For Mn2FeSnC (P4/mmm), the aim was to find the pressure at which the lattice parameter c reaches 3.882 Å, to within 0.002 Å. The calculations were made with PBE in VASP. Please keep in mind that the runs are restricted to 0, 2, 4 and 8 GPa.

A first run at 0 GPa gave a value of 3.896 Å. With the result too high, I relied on the fact that pressure usually shortens the lattice parameters. That points towards 4 GPa, which gave 3.871 Å. The last two runs, joined by a straight line, suggest about 2.2 GPa. At 2 GPa, the nearest setting available, the result was 3.882 Å. As this is within the tolerance, no further runs were needed. The search took three runs in total.